This entry searches for the biaxial strain in the (001) plane at which the band gap of Si2GeN4 (Pm) is 4.86 eV, allowing 0.02 eV. HSE06@PBE calculations in GPAW supply the values. These calculations start from structures relaxed earlier with PBE. The setup allows runs at -1, 0, +1 and +2 %, with no settings in between or beyond these.

At +2 % the result is 4.50 eV.

The starting point was the extreme setting, and the value it produced was too low. Because no setting lies further out, the remaining candidates are all on one side. Running 0 % gives 4.86 eV. The target of 4.86 eV is now met within the tolerance, so the search ends after two runs.